For CoPd2PtSi4 (Pm), the strain along [010] under uniaxial stress is sought at which the volume per atom equals 14.17 Å³ to within 0.01 Å³. The calculations use MACE-MPA-0 in MACE 0.3.16. Runs may be made at -2, -1, 0, +1 and +2 %. No other settings are possible.

The search begins at -1 %, with a result of 14.09 Å³. The value obtained is too low. Physically, stretching a crystal usually gives it more volume. The search accordingly proceeds to 0 %, with a result of 14.13 Å³. By a linear estimate from the last two runs, the target lies near +1.0 %. The closest available setting, +1 %, gives 14.17 Å³. This is within the tolerance, and the search ends here.